Searching films that contain oxygen for a chosen electron affinity

Which of 12 films that contain oxygen has an electron affinity of 5.82 eV, within 0.20 eV? The electron affinity is calculated with PBE in CP2K 2026.2, one candidate at a time. Before these calculations, the structures had already been relaxed with LDA.

The following table shows the band gap of each candidate. These values come from earlier calculations.

\begin{tabular}{lrrr}
\hline
candidate & crystal structure & film & band gap (eV) \\
\hline
TiZnMoO6(010) & Cm & 3.7 Å & 2.86 \\
ScZnAlO4(11-20) & R3m & 8.0 Å & 3.24 \\
SrTiO3(100) & I4/mcm & 8.2 Å & 2.55 \\
YAlO3(11-20) & P3m1 & 6.6 Å & 3.30 \\
RbScO2(11-20) & R-3m & 4.8 Å & 1.99 \\
MgSnO3(0001) & R-3 & 9.3 Å & 3.26 \\
LuScO3(11-20) & P3m1 & 6.9 Å & 3.02 \\
HfO2(100) & P4\_2/nmc & 8.8 Å & 3.47 \\
Zr2TeSO2(100) & P2\_1 & 11.6 Å & 1.04 \\
AgTcO4(001) & I4\_1/a & 11.1 Å & 1.13 \\
LiNbO3(11-20) & R3c & 10.1 Å & 3.14 \\
CdO(110) & – & 14 Å, Cd at the surface & 0.33 \\
\hline
\end{tabular}

The choice of candidates draws on a trend seen in films that contain oxygen. There, a larger band gap mostly goes with a smaller electron affinity.

First up is MgSnO3(0001), with a result of 2.70 eV.

The result falls short. We turn to a crystal with a smaller band gap: AgTcO4(001), at 1.13 eV. Its result is 5.71 eV.

This crystal is the one the search was looking for.